A screen of crystals that contain calcium by bulk modulus

To find a crystal with a bulk modulus of 96 GPa, within 2 GPa, candidates from a set of 11 crystals that contain calcium are calculated one by one. The calculations use PET-MAD-S 1.6 in UPET.

Listed below is the mean nearest-neighbour distance for each candidate, known from calculations carried out earlier.

| candidate | structure | mean nearest-neighbour distance (Å) |
|---|---|---|
| CaCdF4 | Pmmn | 2.33 |
| SrCaH4 | Pmc2_1 | 2.35 |
| Ca12As3PN4 | Pm | 2.52 |
| BaCaGa2Bi2 | P2/m | 2.87 |
| SrCa3Hg2Sn2 | P-4m2 | 3.34 |
| CaZn2BiP | Pmmm | 2.63 |
| Ca6Ag6SbAsP4 | P-6 | 2.80 |
| BaCaGa4P4 | P-3m1 | 2.56 |
| Ba7CaPb16 | Pm | 3.26 |
| Ca3Ag3As2P | P-62m | 2.81 |
| Ca2Au3PdSi4 | C222 | 2.59 |

Among crystals that contain calcium, earlier results suggest that the bulk modulus mostly falls as the mean nearest-neighbour distance rises. The search uses this to choose the next candidate. SrCa3Hg2Sn2 is calculated first, with a result of 41 GPa. The last result is too low, so a crystal with a smaller mean nearest-neighbour distance is next: BaCaGa4P4, whose mean nearest-neighbour distance is 2.56 Å. It gives 62 GPa. Too low, so the next choice is CaCdF4, whose mean nearest-neighbour distance is smaller (2.33 Å). The result is 97 GPa. The search stops here, since this crystal is the one that was looked for.